Goal: the biaxial strain in the (001) plane at which Ta3Nb3CN5 (Cm) has a strain normal to the plane of -0.604 %, within 0.100 %. Calculations with MACE-MPA-0 in MACE 0.3.16. Only -1.6, -0.8, +0.8 and +1.6 % are available as settings.

At +1.6 % the result is -1.199 %.

The result so far is too low, and a crystal that is stretched in a plane usually gets thinner across it. +0.8 % is therefore next and gives -0.603 %.

That meets the target of -0.604 % within tolerance after two runs. Search complete.

An interpolation between runs puts exactly -0.604 % at about +0.801 %.